## Which of the crystals of space group P-3m1 that contain carbon meets a set minimum optical phonon frequency

Among 12 crystals of space group P-3m1 that contain carbon, we look for a minimum optical phonon frequency of 55 cm⁻¹ within 6 cm⁻¹. Candidates are run one after another with PBE in VASP 6.6.1. Known values of the volume per atom, taken from earlier calculations, are given for all candidates in the table.

| candidate | volume per atom (Å³) |
|---|---|
| HfTi2C3 | 10.994 |
| TaNbC | 14.072 |
| Ti2CN | 9.957 |
| HfTa2C3 | 11.616 |
| Rb2PdC2 | 27.370 |
| Nb2CN | 10.953 |
| Nb4CS2N | 13.729 |
| Rb2PtC2 | 27.189 |
| Mo4BP2C | 12.822 |
| Lu3C2I | 19.514 |
| Sc3C2I | 17.155 |
| Zr2CN | 12.621 |

Among crystals of space group P-3m1 that contain carbon, a larger volume per atom has mostly gone with a lower minimum optical phonon frequency in earlier results, and the search uses this as a guide.

First up is Nb4CS2N: 81 cm⁻¹. Too high. Moving to a larger volume per atom, we try Sc3C2I (17.155 Å³) and get 65 cm⁻¹. A straight line through the last two results puts the target at a volume per atom of about 19.296 Å³. Of the candidates left, Lu3C2I comes nearest with 19.514 Å³, and it gives 25 cm⁻¹. A volume per atom between 17.155 Å³ and 19.514 Å³ is what the results so far and the search rule ask for. None of the untried candidates has one, so the search closes without a hit. The nearest value was 65 cm⁻¹, for Sc3C2I.